Which of 14 crystals of four elements has a band gap of 0.53 eV, within 0.07 eV? We answer this one candidate at a time. Each calculation uses LDA in FLEUR MaX-R8.1. Before these calculations, the structures had been relaxed with r2SCAN. We already know the mean atomic mass of every candidate. The table lists these values.

| candidate | mean atomic mass (u) |
|---|---|
| Sc2AlIn3N6 (Pm) | 45 |
| YSc2In2N5 (Cmcm) | 48 |
| Ba2LaTaO6 (C2/m) | 69 |
| Ni2Ir3RuSi3 (P3m1) | 98 |
| LiLaCu2P2 (P-3m1) | 56 |
| TaMoSiC (R3m) | 79 |
| LiYRhSb (F-43m) | 80 |
| ZnCdTeSe (Pmm2) | 96 |
| Ga2CdPbAs4 (I-42m) | 95 |
| Al2Ni2Cu3Pt3 (Pm) | 95 |
| ZnSnAsP (R3m) | 72 |
| AlGaSbP (Cm) | 62 |
| SiGeSn2O8 (C2/m) | 39 |
| Zn3TeSeS (Imm2) | 72 |

Among crystals of four elements, a higher mean atomic mass mostly goes with a smaller band gap. Earlier results show this. We use it to pick the next candidate.

1. We start with AlGaSbP. The result is 0.24 eV.
2. Too low. The next candidate needs a lower mean atomic mass. We take LiLaCu2P2, at 56 u. The result is 0.00 eV.
3. LiLaCu2P2 breaks the rule of thumb. Its result moved away from the target. The mean atomic mass does not settle the matter alone. We keep searching. As the value is below the target, Sc2AlIn3N6 is chosen next for its lower mean atomic mass of 45 u. It yields 1.64 eV.
4. A straight line through the last two results puts the target at a mean atomic mass of about 52 u. Among those left, YSc2In2N5 comes nearest, at 48 u. It gives 0.50 eV.

This matches the target of 0.53 eV. The crystal sought is found after four runs.